**The biaxial strain in the (001) plane at which SiC3 (P-4m2) reaches a given strain normal to the plane**

At which biaxial strain in the (001) plane does the strain normal to the plane of SiC3 (P-4m2) reach -0.34 %, within 0.08 %? Calculations with RPBE in VASP answer this. Only a discrete set of settings can be examined here, namely -2, -1, +1 and +2 %.

Starting at +2 %, we find -0.78 %.

It helps here to recall that a crystal that is stretched in a plane usually gets thinner across it. The value obtained so far is too low, so the next run uses +1 %, on the side this indicates, and yields -0.39 %.

This lies within the tolerance of the target, so the search ends after two runs.